The search is for a crystal among 11 crystals of space group I-4m2 whose band gap is 0.66 eV, within 0.09 eV. Candidates are calculated one at a time with PBEsol in PySCF. Below, each candidate is listed with its mean atomic mass, which is already known.

| candidate | mean atomic mass (u) |
|---|---|
| Al2InSbAs2 | 73.4 |
| AlB2AsP2 | 30.9 |
| KNaPdH4 | 24.6 |
| GeBi2Te2S2 | 115.7 |
| Al5SbAs4 | 55.6 |
| LaTaSi2O8 | 42.0 |
| WMoB2 | 75.4 |
| Sc2GeTe4 | 96.1 |
| SiSn | 73.4 |
| Al2InAs3 | 65.6 |
| GeSn | 95.7 |

Previous results for crystals of space group I-4m2 show mean atomic mass and band gap mostly moving in opposite directions, those with a higher mean atomic mass having a smaller band gap. This guides the selection. The search starts with GeSn, which gives 0.00 eV. Since the value is too low, WMoB2 is chosen next for its lower mean atomic mass of 75.4 u. It yields 0.00 eV. This is too low, so a crystal with a lower mean atomic mass comes next: Al5SbAs4, with a mean atomic mass of 55.6 u. It gives 1.14 eV. By a linear estimate, a mean atomic mass of about 63.9 u should meet the target. Among the remaining crystals, Al2InAs3 lies nearest with 65.6 u. Its result is 0.96 eV. The value exceeds the target, so the search moves to a higher mean atomic mass, taking Al2InSbAs2 (73.4 u). Its result is 0.63 eV. The value matches 0.66 eV within the tolerance, so this is the crystal sought.